**Search for a given ionisation energy among sheets that contain selenium**

Which of 11 sheets that contain selenium has an ionisation energy of 5.67 eV, within a tolerance of 0.03 eV? To answer this, the ionisation energy is computed for each candidate in turn with PBEsol+D3(BJ) in SIESTA 5.4.2. The atomic positions and cell shapes were taken from earlier relaxations carried out with PBE+D3(BJ).

For each candidate the band gap is known from prior calculations, as set out below.

| candidate | form | band gap (eV) |
|---|---|---|
| InCuP2Se6 | 2 layers | 0.8 |
| Sb2Se3 | 3 layers | 0.8 |
| GaSe | 3 layers | 1.2 |
| SnSeS | single layer | 0.9 |
| GaInSe2 | 2 layers | 1.1 |
| In8Te2Se5S | single layer | 1.6 |
| Sb2Te2Se | 3 layers | 0.3 |
| InSe | 3 layers | 0.8 |
| BiSbTe2Se | 3 layers | 0.4 |
| BiSb3Te4Se2 | single layer | 0.7 |
| BiSbTeSe2 | single layer | 0.9 |

Earlier results for sheets that contain selenium show that those with a larger band gap mostly have a higher ionisation energy, and this tendency guides the choice of candidates.

For GaInSe2, the first candidate, the ionisation energy is found to be 5.72 eV.

Since the value exceeds the target, the search turns to a crystal with a smaller band gap, namely SnSeS (0.9 eV). The result is 6.17 eV.

Against the expectation from the rule of thumb, SnSeS gives a value further from the target. The band gap is therefore not the sole factor, and the search proceeds. Since the value exceeds the target, the search turns to a crystal with a smaller band gap, namely BiSbTe2Se (0.4 eV). The result is 5.00 eV.

A linear estimate based on the last two calculations gives a band gap of approximately 0.7 eV. The search continues with BiSb3Te4Se2, whose band gap of 0.7 eV is the nearest available, and obtains 5.11 eV.

Because this value is below the target, the next calculation concerns InCuP2Se6, whose band gap is larger, at 0.8 eV. It returns 5.68 eV.

The value lies within the tolerance of the target, and the crystal sought has been identified after five runs.